Using the unnamed code with PBEsol, we change the pressure for BaSrHf2O6 (P4/mmm) until its lattice parameter c lies within 0.0070 Å of 8.1844 Å. The available settings are 0, 2.5, 5, 7.5 and 10 GPa, and no others.

A first calculation at 0 GPa yields 8.2619 Å. The current result is too high. Because pressure usually shortens the lattice parameters, the step goes to 5 GPa. It gives 8.1856 Å. The result is close enough to 8.1844 Å, and the search ends here.